One candidate at a time, PBEsol runs in VASP 6.6.1 look for a crystal among 13 crystals of space group R-3m with a heat capacity at 300 K of 22.3 J/(K·mol of atoms), within 0.3 J/(K·mol of atoms). Each candidate's mean nearest-neighbour distance, taken from earlier calculations:

| candidate | mean nearest-neighbour distance (Å) |
|---|---|
| K3Cu3P2 | 2.652 |
| HfV2B6 | 1.941 |
| ScAlIn2N4 | 2.203 |
| NbV2B6 | 1.933 |
| NaScS2 | 2.642 |
| TlBiS2 | 2.904 |
| YHf2B6 | 2.059 |
| Zr2CO | 2.286 |
| ScAlN2 | 2.111 |
| CaSi2 | 2.624 |
| Ba2CuBrO2 | 2.324 |
| ZrTi2B6 | 1.979 |
| CoCuO2 | 1.853 |

The choice is guided by earlier results for crystals of space group R-3m: a larger mean nearest-neighbour distance has mostly come with a higher heat capacity at 300 K. First up is HfV2B6, at 15.9 J/(K·mol of atoms). The result is too low. Next comes CaSi2, whose mean nearest-neighbour distance is larger (2.624 Å). It gives 22.3 J/(K·mol of atoms). This crystal fits the target, so the search stops here.